The goal is to find which of 13 sheets that contain gallium has a band gap of 0.557 eV, within 0.070 eV. The band gap is calculated with PBE+D3 in VASP, one candidate at a time. The next table shows one value per candidate. It is the mean nearest-neighbour distance, taken from earlier calculations.

| candidate | form | mean nearest-neighbour distance (Å) |
|---|---|---|
| GaInS2 | parallel, S over Ga | 2.45 |
| GaInSe2 | parallel, Se over Se | 2.58 |
| Al5GaSe3S3 | single layer | 2.36 |
| Ga2TeS | single layer | 2.48 |
| GaInTe2 | single layer | 2.70 |
| AlGaSeS | single layer | 2.39 |
| NaGaTe2 | single layer | 2.90 |
| Ga2TeSe | single layer | 2.52 |
| GaTlTe2 | single layer | 2.73 |
| Ga6Te3Se2S | single layer | 2.50 |
| GaCuTe2 | single layer | 2.51 |
| LiGaTe2 | single layer | 2.70 |
| AlGa5Se3S3 | single layer | 2.38 |

The choice of candidate follows earlier results. For sheets that contain gallium, the band gap mostly falls as the mean nearest-neighbour distance rises.

I started with NaGaTe2. The calculation gives 0.000 eV. Since the value is too low, the search moves to a smaller mean nearest-neighbour distance. The next candidate is GaTlTe2, with 2.73 Å. It gives 0.541 eV. This crystal meets the target. No further candidates need to be checked.